At what strain along [0001] under uniaxial stress does the volume per atom of Hf2Ti2C3N (R-3m) reach 11.05 Å³, to within 0.02 Å³? We answer this with calculations using PET-OMAD-S in UPET 0.3.1. In this exercise the calculations can be carried out only at the settings -3, -1.5, 0, +1.5 and +3 %, so the answer must be chosen from among these values.

A first calculation at 0 % yields 10.92 Å³. At this stage the value is too low. It is known that stretching a crystal usually gives it more volume, and so the setting +1.5 % should bring the value closer to the target. The run gives 11.01 Å³.

The value moved the right way, though not far enough. A run further on, at +3 %, gives 11.11 Å³. The settings +1.5 % and +3 % are neighbours among those available, and the target of 11.05 Å³ lies between their results, yet neither result falls within the tolerance. The closer of the two is +1.5 %, with 11.01 Å³. A straight line drawn between the two results would reach the target at about +2.1 %.